Among 10 crystals of space group P6/mmm, the one with a density of states near the Fermi level of 0.49 states/eV per atom, within 0.04 states/eV per atom, is sought. The density of states near the Fermi level is calculated with PBE in VASP 6.6.1 for one candidate at a time.

The following table gives the known mean atomic mass of every candidate.

\begin{tabular}{lr}
\hline
candidate & mean atomic mass (u) \\
\hline
ZrRh3B2 & 70 \\
TiB2 & 23 \\
ZrB2 & 38 \\
TiC2 & 24 \\
PrHg2 & 181 \\
Zn4CuRu & 71 \\
GaC6 & 20 \\
InC6 & 27 \\
AlC6 & 14 \\
LaRu3Sn2 & 113 \\
\hline
\end{tabular}

Among crystals of space group P6/mmm, earlier results show that the density of states near the Fermi level is mostly higher where the mean atomic mass is higher. The candidates are chosen with this in mind.

For LaRu3Sn2, the first candidate, the calculated density of states near the Fermi level is 1.12 states/eV per atom.

This result is above the target, so a crystal with a lower mean atomic mass is taken next: ZrB2, whose mean atomic mass is 38 u. It gives 0.10 states/eV per atom.

From the last two results, a linear estimate points to a mean atomic mass of roughly 67 u. Among those left, ZrRh3B2 is closest with 70 u. It returns 0.40 states/eV per atom.

A linear estimate from the last two results places the target near a mean atomic mass of 80 u. The closest remaining candidate is Zn4CuRu, at 71 u, which yields 0.43 states/eV per atom.

The search was ended at this stage. According to the guiding rule and the values computed so far, a mean atomic mass between 71 u and 113 u would be required. None of the untried candidates has a mean atomic mass in that range. The closest value, 0.43 states/eV per atom, was obtained for Zn4CuRu.